The mean nearest-neighbour distance of AlBiO3 (cubic perovskite) as a function of pressure

At which pressure does the mean nearest-neighbour distance of AlBiO3 (cubic perovskite) reach 2.0267 Å, within 0.0010 Å? I answer this question with calculations using PET-MAD-S 1.6 in UPET. The available data are limited to the settings 0, 2, 4, 6 and 8 GPa.

A first calculation at 0 GPa yields 2.0326 Å.

The search has so far produced a value that is too high. As pressure usually brings the atoms closer together, the setting to try next is 2 GPa. Its result is 2.0262 Å.

This meets the target of 2.0267 Å: at 2 GPa, the value is 2.0262 Å. The search took two runs.